We searched for the biaxial strain in the (001) plane at which the effective hole mass of Ge3SnTeSe3 (Pm) equals 0.429 mₑ to within 0.005 mₑ. All runs used rVV10 as implemented in the unnamed plane-wave code. The accessible settings are restricted to 0, +0.8, +1.6 and +2.4 %.

The starting point was 0 %, which gave 0.402 mₑ.

The search began at an extreme setting. That run gave a value below the target. All remaining candidates therefore lie on one side. The next run, at +0.8 %, gives 0.429 mₑ. This lies within the tolerance of the target value. No further runs are needed.